To find which of 11 crystals of space group R3m has a maximum zone-centre phonon frequency without LO shift of 581 cm⁻¹ within 20 cm⁻¹, we run PET-MAD-S 1.6+D3(BJ) calculations in UPET 0.3.1, one candidate at a time. Below we list the mean atomic mass, which is already available for all candidates.

```
candidate   mean atomic mass (u)
ZnCdO2                     52.45
CdZnS2                     60.48
GaBiTeSe2                 112.85
MgZn6Se7                   69.24
Zn2Cd2SeS3                 66.34
Hg5Se2S3                  125.71
Zn5Te3Se2                  86.76
Sb2Te2S                   106.16
Hg4Te3Se                  158.02
TiSi4C5                    22.03
YInN2                      57.94
```

Among crystals of space group R3m, earlier results indicate that the mean atomic mass and the maximum zone-centre phonon frequency without LO shift tend to move in opposite directions. This is used to guide the choice.

First up is Zn5Te3Se2, which gives 231 cm⁻¹. That is too low, so we turn to a crystal with a lower mean atomic mass: TiSi4C5, whose mean atomic mass is 22.03 u. It gives 903 cm⁻¹. A linear estimate from the last two results points to a mean atomic mass near 53.05 u. The nearest remaining candidate is ZnCdO2, at 52.45 u, which yields 588 cm⁻¹. That settles it: this is the crystal the search set out to find.